## Finding the biaxial strain in the (111) plane at which LaAlO3 (cubic perovskite) reaches a target mean nearest-neighbour distance

Using VASP 6.6.1 at the PBEsol level, I search for the biaxial strain in the (111) plane that brings the mean nearest-neighbour distance of LaAlO3 (cubic perovskite) to 2.061 Å, with a tolerance of 0.002 Å. I could only run calculations at -2.4, -1.2, 0, +1.2 and +2.4 %, so the answer is restricted to these settings.

The initial run at +1.2 % gives a value of 2.051 Å.

At this point my result was too low. It is known that stretching a crystal usually moves its atoms apart, so the next setting I chose was +2.4 %, and it yielded 2.061 Å.

This matches the target of 2.061 Å within the tolerance, so I stopped the search after two runs.